**MgAg2GeS4 (Ama2): adjusting share of S replaced by Te to obtain a required formation energy**

This brief records a search for the share of S replaced by Te that brings the formation energy of MgAg2GeS4 (Ama2) to −0.24 eV/atom, to within 0.01 eV/atom, using PBEsol as implemented in VASP. Calculations are available only at the following settings: 0, 25, 62.5, 87.5 and 100 %.

The first run, at 25 %, gives −0.44 eV/atom.

Being too low, the result calls for a second run to establish the direction. At 0 %, the value is −0.53 eV/atom.

From the last two runs, a linear estimate puts the target at approximately 81 %. The nearest setting that can be used is 87.5 %, which gives −0.24 eV/atom.

With this result inside the tolerance, the search stops.